**Finding the pressure that gives Ni3Cu4 (I4/mmm) a target density**

The task is to find the pressure that gives Ni3Cu4 (I4/mmm) a density of 9.483 g/cm³, to within 0.040 g/cm³. The runs use MACE-MPA-0 in MACE. Calculations are available only at the following settings: 0, 4, 8, 12 and 16 GPa.

The search begins at 0 GPa, with a result of 8.858 g/cm³. So far the result is too low. It is known that pressure raises the density. The search therefore continues with 4 GPa and obtains 9.078 g/cm³. From the last two runs, a linear estimate gives about 11.4 GPa. The closest available setting, 12 GPa, yields 9.459 g/cm³. This lies within the tolerance of the target, so the search ends after three runs.